## Exercise: the strain normal to the plane of BaNi2P2 (I4/mmm) as a function of the biaxial strain in the (001) plane

Problem: at which biaxial strain in the (001) plane does the strain normal to the plane of BaNi2P2 (I4/mmm) reach 2.417 %, within 0.200 %? We answer this with PBE calculations in VASP. Calculations are available only at the following settings: -2, -1, +1 and +2 %.

We begin at -1 % and obtain 1.160 %.

Physics tells us that a crystal that is stretched in a plane usually gets thinner across it. With the current value too low, the search moves to -2 %, which gives 2.448 %. This is within the tolerance, so the search ends.